Thickness of a film with (10-10) faces as a handle on the minimum direct gap of GaAs (wurtzite)

In this exercise, the thickness of a film with (10-10) faces is varied until the minimum direct gap of GaAs (wurtzite) lies within 0.050 eV of 1.641 eV. The minimum direct gap is calculated with HSE06@PBE in GPAW. Before these calculations, the structures had been relaxed with another method, PBEsol. Runs can only be set up at the following settings: 3.5, 6.9, 10.4 and 13.9 Å.

A first calculation at 3.5 Å yields 2.544 eV.

Since the starting setting was an extreme one and its result came out too high, the search can only move in one direction. Trying 10.4 Å gives 1.615 eV.

With this, the result is within the tolerance and we stop after two runs.